Among 11 crystals of space group R-3, we search for one with a Debye temperature of 225.27 K, within 20.00 K. Candidates are calculated one at a time with PET-OMat-S in UPET 0.3.1.

Each candidate's mean nearest-neighbour distance, as obtained in earlier calculations, is given in the table.

\begin{tabular}{lr}
\hline
candidate & mean nearest-neighbour distance (Å) \\
\hline
NbAl10Mo & 2.74 \\
Li2TaAsO6 & 1.90 \\
Li2TaSbO6 & 1.98 \\
Li2TaPO6 & 1.80 \\
Li2NbBiO6 & 1.99 \\
CsAlC2O6 & 1.54 \\
NaNbO3 & 2.02 \\
FeCu5Sn6 & 2.58 \\
V6WN7 & 2.02 \\
PdPt3Bi8 & 2.81 \\
MgHfSe3 & 2.66 \\
\hline
\end{tabular}

Earlier results for crystals of space group R-3 show that those with a larger mean nearest-neighbour distance mostly have a lower Debye temperature, which guides the choice. The search begins with PdPt3Bi8, at 131.61 K. Since the value falls short of the target, FeCu5Sn6 follows, with a smaller mean nearest-neighbour distance (2.58 Å) and a result of 240.15 K. This crystal satisfies the target within tolerance and is the one sought.